The aim is to find the share of N replaced by As giving BN (zinc blende) a density of 3.547 g/cm³, accurate to 0.080 g/cm³. Each run is a PET-MAD-S 1.6 calculation in UPET. The set of possible runs is fixed: 0, 25, 50, 75 and 100 %.

At 75 %, the first value obtained is 5.101 g/cm³. The value is too high, but one run alone does not tell us which way to move. A second run at 25 % gives 4.273 g/cm³.

That was a move in the right direction, though not far enough, so we go on to 0 %, which gives 3.519 g/cm³. The result lies within the tolerance, which ends the search after three runs.